## Searching sulfur-doped crystals for a target substitution energy

We seek, among 9 sulfur-doped crystals, a crystal whose substitution energy equals −0.8 eV to within 0.1 eV, calculating the substitution energy of each candidate in turn with the unnamed code using r2SCAN.

For each of the candidates, the distance to the site's neighbours has already been calculated in earlier work, and these values are collected in the table below.

| candidate | crystal structure | defect | mean distance to neighbours (Å) |
|---|---|---|---|
| YAlAsP | Pmm2 | S-doped, cell of 32 atoms | 2.611 |
| Cd3TeSe2 | P3m1 | S-doped, cell of 54 atoms | 2.594 |
| Ta2O5 | Cmmm | S-doped, cell of 42 atoms | 2.389 |
| Al5In2As4P3 | R3m | S-doped, cell of 42 atoms | 2.525 |
| GaIn3BiAs3 | Amm2 | S-doped, cell of 32 atoms | 2.695 |
| MnCdSe2 | Cm | S-doped, cell of 32 atoms | 2.515 |
| InAs | rock salt | S-doped, cell of 32 atoms | 2.830 |
| Al3CuP2Se2 | P-4m2 | S-doped, cell of 32 atoms | 2.434 |
| HfC | rock salt | S-doped, cell of 54 atoms | 2.471 |

Since earlier results for sulfur-doped crystals show that those with a larger distance to the site's neighbours mostly have a lower substitution energy, the distance to the site's neighbours of each candidate offered a guide to where its substitution energy would lie.

The first calculation, for S-doped MnCdSe2, returns −0.2 eV. Too high a result leads next to S-doped Cd3TeSe2, whose distance to the site's neighbours of 2.594 Å is larger, and the calculation gives 0.0 eV. Contrary to the guiding rule, the result for S-doped Cd3TeSe2 lies further from the target, so factors other than the distance to the site's neighbours also play a part. Because the last value is too high, S-doped YAlAsP is chosen next for its larger distance to the site's neighbours of 2.611 Å, yielding −0.8 eV. As this result meets the target within the tolerance, this crystal is the one being looked for, and the search was complete after three runs.